Among 12 crystals that contain bismuth, I searched for one whose density is 8.9 g/cm³ to within 0.2 g/cm³. Each candidate was calculated separately with PBE in CP2K 2026.2.

I list the candidates with their mean atomic mass, which was available before the search.

```
candidate           mean atomic mass (u)
Li2AuBi (F-43m)                   104.96
AlBiO3 (R32)                       56.79
NiBi (NiAs type)                  133.84
Li9BiSb2 (Immm)                    42.91
AlGaBi2O6 (R3)                     61.07
Bi4P (I4/mmm)                     173.38
NbSn2BiO6 (P4/mmm)                 63.53
LuScBiP (P2/m)                    114.97
PdBi (R-3m)                       157.70
Hg2Bi (P6/mmm)                    203.39
Al4Bi2O9 (Pbam)                    44.66
ScBiO3 (P3m1)                      60.39
```

I guide the choice by a trend seen in earlier results for crystals that contain bismuth: those with a higher mean atomic mass mostly have a higher density. I started with Bi4P and obtained 9.9 g/cm³. The result is above the target. Next came PdBi, with a lower mean atomic mass of 157.70 u, which gave 11.3 g/cm³. Contrary to the rule of thumb, PdBi lies further from the target. The mean atomic mass is evidently not all that counts, and I went on with further candidates. To bring the value down, I picked Li2AuBi, with a lower mean atomic mass (104.96 u), and got 8.8 g/cm³. With this result inside the tolerance, I have found the crystal, after three runs.